**Setting the volume per atom of CrB2 (P6/mmm) by adjusting the strain along [0001] under uniaxial stress**

I search for the strain along [0001] under uniaxial stress at which the volume per atom of CrB2 (P6/mmm) comes to 7.48 Å³, accepting a deviation of 0.01 Å³. Each run is a PBEsol calculation in GPAW. I can only carry out calculations at -1, -0.5, 0, +0.5 and +1 % and at no other setting.

I start at 0 %, which gives 7.43 Å³. So far the value is too low. From physics, stretching a crystal usually gives it more volume. I therefore continue with +0.5 %, and the result is 7.46 Å³. I draw a straight line through the last two results. It meets the target near +0.83 %, so I run at +1 %, the closest setting, and get 7.48 Å³. This satisfies the tolerance, so no further run is needed.